At which biaxial strain in the (001) plane does the volume per atom of CoSi2 (fluorite) come to 12.45 Å³, within a tolerance of 0.01 Å³? To answer this, a series of PBEsol calculations was run in CP2K. Calculations are available only at -1.5, -0.75, 0, +0.75 and +1.5 %, so the answer can be given only in terms of these settings.

The first setting tried is -0.75 %, which gives 12.51 Å³.

The present value is too high. Given that stretching a crystal usually gives it more volume, the appropriate step is towards -1.5 %, and the run at that setting returned 12.45 Å³.

With this value inside the tolerance, the search is complete, having taken two runs in total.